Using CP2K 2026.2 at the PBE level, we calculate the electron affinity of 14 films with (010) faces that contain oxygen one at a time until a value of 2.66 eV, within 0.20 eV, is found. All structures had been optimised with PBEsol before the present calculations. The candidates are listed below together with their band gap, as obtained in earlier calculations.

<table>
<tr><th>candidate</th><th>crystal structure</th><th>film</th><th>band gap (eV)</th></tr>
<tr><td>ScTaO4(010)</td><td>P2/c</td><td>11.4 Å</td><td>4.042</td></tr>
<tr><td>GeSnO4(010)</td><td>Cmmm</td><td>6.6 Å</td><td>1.263</td></tr>
<tr><td>Mg2CdO3(010)</td><td>Immm</td><td>4.4 Å</td><td>1.801</td></tr>
<tr><td>ZrGeO4(010)</td><td>Cmmm</td><td>6.7 Å</td><td>1.804</td></tr>
<tr><td>LaYO3(010)</td><td>C2/m</td><td>3.8 Å</td><td>2.821</td></tr>
<tr><td>YNbO4(010)</td><td>C2/c</td><td>5.5 Å</td><td>4.083</td></tr>
<tr><td>Mg3ZnO4(010)</td><td>C2/m</td><td>4.5 Å</td><td>0.559</td></tr>
<tr><td>AlInCu2O4(010)</td><td>C2/m</td><td>6.1 Å</td><td>0.384</td></tr>
<tr><td>LaSbO4(010)</td><td>Pbcn</td><td>19.4 Å</td><td>2.623</td></tr>
<tr><td>ZrHfO4(010)</td><td>Pmmn</td><td>3.6 Å</td><td>3.742</td></tr>
<tr><td>Ti2GeSnO8(010)</td><td>Immm</td><td>9.8 Å</td><td>0.898</td></tr>
<tr><td>Zn2SiO4(010)</td><td>Pbam</td><td>14.1 Å</td><td>1.996</td></tr>
<tr><td>V2O5(010)</td><td>Pmmn</td><td>11.6 Å</td><td>1.248</td></tr>
<tr><td>ScIn2Cu3O6(010)</td><td>C2/m</td><td>14.8 Å</td><td>0.612</td></tr>
</table>

The choice of candidates is guided by the observation, from earlier results for films with (010) faces that contain oxygen, that a larger band gap tends to coincide with a smaller electron affinity.

The search starts with LaYO3(010), yielding 1.37 eV. With the value too low, a smaller band gap is sought, and Mg2CdO3(010) (1.801 eV) is selected. It returns 3.20 eV. Joining the two most recent results with a straight line indicates a band gap of roughly 2.102 eV. Zn2SiO4(010), at 1.996 eV, is the closest remaining choice and returns 3.71 eV. Zn2SiO4(010) does not follow the expected trend, as its result lies further from the target. Evidently the band gap is not decisive on its own, and further candidates are calculated. Since the result lies above the target, the next candidate should have a larger band gap. The choice is LaSbO4(010) (2.623 eV), giving 2.46 eV. The target is reproduced within the tolerance, and this crystal is accordingly selected.